This report tracks a search: we vary the strain along [0001] under uniaxial stress for GeC (P6_3mc) until its birefringence reaches -0.07 within 0.01, calculating with LDA in the unnamed code. Before these calculations, r2SCAN relaxes all crystal structures. At present the workflow accepts just the settings -4.5, -3, -1.5 and 0 %.

Our first run uses 0 % and returns 0.04.
At the outermost setting the first run gives a value that is too high. The remaining candidates all lie on one side, and the next run, with −3 %, gives -0.04.
A linear estimate from the last two runs puts the target near −4.1 %. We run the nearest available setting, −4.5 %, and get -0.07.
This is within the tolerance, so the search ends.